The question addressed here is at which strain along [11-20] under uniaxial stress the Poisson's ratio of ZrSiC2 (P3m1) equals 0.3647 to within 0.0009. Calculations with PBEsol in Quantum ESPRESSO are used to answer it. The available runs are restricted to the settings -1.2, 0, +1.2 and +2.4 %.

The search starts at 0 %, where the result is 0.3574.

The value is too low, but one run alone does not indicate the direction of change, so a second run follows at +1.2 %, giving 0.3516.

A linear estimate from the last two runs places the target near -1.5 %. The closest setting available, -1.2 %, yields 0.3650.

This lies within the tolerance, and the search is complete after three runs.